This search looks for an electronic permittivity of 6.17, within 0.60, among 11 crystals that contain palladium, calculating one candidate at a time with PBEsol in VASP 6.6.1. The table lists the band gap for each candidate, taken from earlier calculations.

```
candidate      structure  band gap (eV)
Cs2PdCl6           Fm-3m            1.4
Cs2PdBr4          P4/mmm            1.4
K2PdC2             P-3m1            1.3
Rb2PdF6            Fm-3m            2.3
K2PdF4            P4/mmm            1.4
HfPdGe      half-Heusler            0.6
HfPdSi      half-Heusler            0.7
CsKPdF6            F-43m            2.3
K2PdBrCl3           Amm2            1.3
Cs2Pd2PtS4          Fmmm            1.3
K2PdCl4           P4/mmm            1.5
```

The choice draws on earlier results for crystals that contain palladium: there, a larger band gap usually comes with a lower electronic permittivity. The first candidate is Cs2PdCl6, with an electronic permittivity of 3.51. Since the result lies below the target, K2PdC2 comes next, with a smaller band gap of 1.3 eV. Its value is 5.67. This is the crystal the search was looking for.